For CdZnS2 (R3m), we vary the strain along [0001] under uniaxial stress and calculate the minimum direct gap with r2SCAN in GPAW until it meets 1.826 eV, within 0.006 eV. The search is limited to the settings -2.4, -1.6, -0.8 and 0 %.

A first run at 0 % returns 1.811 eV.

An extreme setting gives the first value, and that value is too low. The search therefore continues on the one remaining side with -1.6 %, which returns 1.869 eV.

With the target bracketed by -1.6 % and 0 %, the next setting is -0.8 %, which gives 1.843 eV.

The target of 1.826 eV lies between the results for -0.8 % and 0 %, which are neighbouring settings, but neither result falls within the tolerance. The closest is 0 %, with 1.811 eV. A straight line between the two results reaches the target at about -0.38 %.

The runs described above appear below in the order in which they were carried out.

| strain (%) | minimum direct gap (eV) |
|---|---|
| 0 | 1.811 |
| -1.6 | 1.869 |
| -0.8 | 1.843 |